I search for the biaxial strain in the (010) plane that brings the band gap of ScAl2GaN4 (Cm) to 2.73 eV ± 0.02 eV, calculating with PW91 in GPAW 26.7.0. Structures had been relaxed with PBE prior to these runs. Runs are available at 0, +0.8, +1.6 and +2.4 % and at no other settings.

My first run is at +0.8 %. It gives 2.85 eV. That is too high, and one run does not show which way to go, so I try +1.6 %. It gives 2.72 eV. That is within the tolerance, so the search ends here. Exactly 2.73 eV would lie at roughly +1.538 %, interpolating between runs.